Runs with HSE06 in the unnamed code are used to find the share of C replaced by Ge that brings the maximum zone-centre vibration frequency of SiC (wurtzite) to 430.96 cm⁻¹, within 20.00 cm⁻¹. Calculations are available only at 0, 16.7, 50, 83.3 and 100 %.

A first run at 50 % yields 790.25 cm⁻¹. The value is too high. With one run the direction is unknown, so a second is made at 83.3 %, giving 696.81 cm⁻¹. Right direction, not far enough: the next run, at 100 %, gives 419.83 cm⁻¹. The result is within the tolerance, and no further run is needed.